# Finding the biaxial strain in the (0001) plane at which ZnS (P6_3mc) reaches a set volume per atom

This search finds the biaxial strain in the (0001) plane that gives ZnS (P6_3mc) a volume per atom of 19.633 Å³, within 0.030 Å³. Each run is a PBEsol calculation in VASP 6.6.1. Only the settings -0.75, 0, +0.75 and +1.5 % can be computed.

Starting at 0 %, the value is 19.243 Å³.

The value so far is too low. Since stretching a crystal usually gives it more volume, the next run uses +0.75 %, which gives 19.438 Å³.

A straight line through the last two runs reaches the target at about +1.50 %. The nearest available setting, +1.5 %, gives 19.636 Å³.

The result lies close enough to 19.633 Å³, within the tolerance, and the search is complete.